# Selecting among crystals that contain carbon by Debye temperature

Among 11 crystals that contain carbon, one with a Debye temperature of 380.1 K, within 10.0 K, is wanted. Calculations with PBEsol in the unnamed code treat one candidate at a time.

The table below lists the volume per atom of each candidate, as known from earlier calculations.

```
candidate  structure  volume per atom (Å³)
ZrNbCN          P3m1                11.404
TaMoAsC         P3m1                13.327
Na2PdC2        P-3m1                17.912
TaAlC2          R-3m                10.319
Nb2Si2CN        P4mm                11.408
TiNbMoC2         R3m                11.906
VWPC             R3m                11.824
Mo6C5           C2/m                11.043
Zr3CN2          Immm                12.114
ZrSi7C8           Pm                11.007
HfC        rock salt                12.222
```

Among crystals that contain carbon, a larger volume per atom has in earlier results mostly gone together with a lower Debye temperature. The search draws on this tendency.

For ZrSi7C8, the first candidate, the calculation yields 849.5 K. This is too high, so a crystal with a larger volume per atom comes next. It is Na2PdC2, with a volume per atom of 17.912 Å³, and it gives 327.8 K. This is too low, so a crystal with a smaller volume per atom comes next. It is TaMoAsC, with a volume per atom of 13.327 Å³, and it gives 490.9 K. The rule that guided the search, together with the results obtained, points to a volume per atom between 13.327 Å³ and 17.912 Å³. No candidate that remains untried has a volume per atom in this range. The search therefore ends here without a result. Of the crystals computed, Na2PdC2 came closest, with 327.8 K.